Tuning the volume per atom of Hf2CN4 (P-3m1) by biaxial strain in the (0001) plane

The aim was to find the biaxial strain in the (0001) plane that brings the volume per atom of Hf2CN4 (P-3m1) to 12.52 Å³, within 0.02 Å³. I calculated it with PET-OMat-S+D3(BJ) in UPET. The answer has to come from runs at 0, +1, +2 and +3 %, as I cannot run at any other setting.

I started at 0 %, which gives 12.19 Å³.

So far the value is too low. Since stretching a crystal usually gives it more volume, I moved to +2 %, which gives 12.52 Å³. With this result the search is finished, after two runs in total.